For InP (zinc blende), we seek the share of In replaced by Ga at which the density equals 4.63 g/cm³ within 0.03 g/cm³, using LDA calculations in ABINIT 10.8.3. For reference, the available settings are 0, 25, 50, 75 and 100 %, and no others.

At 100 %, the first calculation yields 4.28 g/cm³. Since the first run already used the outermost setting and fell short, only one side of the range is left to try. With 50 %, the value comes out at 4.65 g/cm³. That is close enough to the target of 4.63 g/cm³, and the search stops here. Between the runs made, 4.63 g/cm³ is reached at about 52.7 %, according to an interpolation.